# Screening crystals of space group P-4m2 for a crystal with a given Debye temperature

The aim is to find which of 13 crystals of space group P-4m2 has a Debye temperature of 226.8 K within 10.0 K. Calculations with SevenNet-l3i5 in SevenNet treat the candidates one after the other.

The candidates and their known mean atomic mass are as follows.

| candidate | mean atomic mass (u) |
|---|---|
| GaInP2 | 61.62 |
| InAlN2 | 42.45 |
| In2SbP | 95.59 |
| GaAlP2 | 39.66 |
| GaInN2 | 53.14 |
| MnFeCo3Ni3 | 57.96 |
| GaInBi2 | 150.63 |
| GaInAs2 | 83.60 |
| Y2NiPtSb2 | 112.52 |
| Zn2TeSe | 84.33 |
| GaInSb2 | 107.02 |
| LiInSe2 | 69.93 |
| CdCuO2 | 51.99 |

The choice of candidates follows a trend seen in earlier results for crystals of space group P-4m2. In these, a higher mean atomic mass usually comes with a lower Debye temperature. For GaAlP2, the first candidate, the calculation gives 432.2 K. Since the result is too high, the next candidate has a higher mean atomic mass. In2SbP (95.59 u) gives 210.9 K. A straight line through the last two results puts the target at a mean atomic mass of about 91.57 u. Of the remaining candidates, Zn2TeSe comes closest (84.33 u) and gives 221.2 K. With this result inside the tolerance, the search identifies this crystal and concludes after three runs.